Screening crystals that contain titanium for a target effective electron mass

Among 12 crystals that contain titanium, a crystal with an effective electron mass of 0.90 mₑ, within 0.03 mₑ, is sought. Each candidate is calculated in turn with r2SCAN using VASP 6.6.1. The calculations used structures previously relaxed with PBEsol.

The table lists the band gap of the candidates, as obtained in earlier calculations.

| candidate | band gap (eV) |
|---|---|
| Ca2TiMnO6 (Fm-3m) | 1.679 |
| TiSiC2 (P6_3mc) | 1.441 |
| HfTi2Pb3O9 (P4/mmm) | 1.956 |
| ZrTi2Pb3O9 (Cmmm) | 2.441 |
| BaSrTi2O6 (P4/mmm) | 2.226 |
| ZrTiO4 (Pmn2_1) | 3.826 |
| KTi2BiO6 (Pmm2) | 3.010 |
| TiSn3S8 (R-3m) | 0.784 |
| Sr3HfTi2O9 (P4/mmm) | 2.236 |
| Hf2TiO6 (P-3m1) | 2.302 |
| ZrHfTi2O8 (I-4m2) | 4.021 |
| Mg2ZrTiO6 (Fm-3m) | 1.877 |

Among crystals that contain titanium, those with a larger band gap have mostly had a larger effective electron mass in earlier results, and the search uses this as a guide.

The calculation for Sr3HfTi2O9, chosen first, gives an effective electron mass of 0.67 mₑ.

The value lies below the target, so ZrTi2Pb3O9, whose band gap is larger at 2.441 eV, is calculated next. It gives 0.74 mₑ.

From a straight line through the last two results, the target corresponds to a band gap of about 2.910 eV. The nearest candidate left is KTi2BiO6, with 3.010 eV. It gives 1.26 mₑ.

Outcome of the screening: no match. Expected range of band gap, from the results and the search rule: 2.441 eV to 3.010 eV. Untried candidates in that range: none. Closest computed value: 0.74 mₑ, for ZrTi2Pb3O9.